On the biaxial strain in the (0001) plane required for a prescribed density of LaGa2 (P6/mmm)

Using UPET 0.3.1 at the PET-OMat-S level, we search for the biaxial strain in the (0001) plane at which the density of LaGa2 (P6/mmm) equals 6.432 g/cm³ within 0.010 g/cm³. Calculations could be carried out only at -1.5, -0.75, 0, +0.75 and +1.5 %.

An initial calculation at 0 % yields 6.380 g/cm³. The value obtained so far is too low. Since stretching a crystal usually lowers its density, the next run used -1.5 %, which gave 6.505 g/cm³. A linear estimate based on the last two runs places the target near -0.62 %. The closest available setting is -0.75 %, which yields 6.437 g/cm³. With this result inside the tolerance, the search is complete after three runs in total.